Among 12 crystals of three elements, one is sought whose elastic constant C11 equals 61 GPa within 10 GPa. The candidates are calculated one after the other with SevenNet-0 in SevenNet 0.13.0. The mean nearest-neighbour distance of each candidate is known from earlier calculations and is listed below.

```
candidate         structure  mean nearest-neighbour distance (Å)
Fe3PdN                Pm-3m                                2.091
Zn3TeS2                P3m1                                2.411
Ba2TeO                 R-3m                                3.058
Mg4Ta2Se9             P-3c1                                2.589
TiNbAl2               I-4m2                                2.744
Ni2CuSi             Heusler                                2.431
CuAsTe2                R-3m                                2.823
ZrMnO3                  R3c                                2.087
Ba3InO                Pm-3m                                3.002
LaScO3     cubic perovskite                                2.207
Co2NiGe6              P-3m1                                2.432
HfTaO4                P-4m2                                2.045
```

The choice is guided by earlier results for crystals of three elements: where the mean nearest-neighbour distance is larger, the elastic constant C11 mostly takes a smaller value.

Starting with Mg4Ta2Se9, the calculated elastic constant C11 is 75 GPa. The value is too high. Taking TiNbAl2 next, whose mean nearest-neighbour distance is 2.744 Å and thus larger, gives 152 GPa. The value for TiNbAl2 departs from the target, contrary to expectation from the mean nearest-neighbour distance. Other factors evidently play a part. The search proceeds. To lower the result, the search moves to a larger mean nearest-neighbour distance: Ba2TeO, with 3.058 Å, gives 46 GPa. A straight line through the last two results puts the target at a mean nearest-neighbour distance of about 3.014 Å. Of the crystals left, Ba3InO comes nearest, with 3.002 Å. It gives 62 GPa. The search is thus complete: this crystal meets the requirement within the tolerance.